The share of B replaced by Al is sought at which BP (zinc blende) has a lattice parameter a of 5.474 Å (tolerance 0.050 Å). Runs are done with PBEsol in VASP 6.6.1. Calculations are restricted to the settings 0, 25, 75 and 100 %.

Starting at 25 %, the result is 4.784 Å. Below target. A run at 100 % is added to determine the direction and returns 5.471 Å. That meets the target of 5.474 Å within the set tolerance, so no further runs are needed.